The uniaxial strain along z at which BN (zinc blende) reaches a target pressure

We look for the uniaxial strain along z at which the pressure of BN (zinc blende) reaches 11.68 GPa within 0.80 GPa, and answer this with PBE calculations in the unnamed plane-wave code. The available settings are -3, -2.5, -1.5, -1, -0.5, +0.5, +1, +1.5 and +2.5 %, and no others.

We start at +2.5 % and obtain -8.76 GPa. The current result is too low. It is known that stretching a crystal lowers the pressure in it. The search accordingly steps to -0.5 %, where the value becomes 1.88 GPa. Drawing a straight line through the last two results, we expect the target at about -3.26 %. The nearest setting, -3 %, yields 11.94 GPa. The result meets the target within the tolerance, and the search stops after three runs.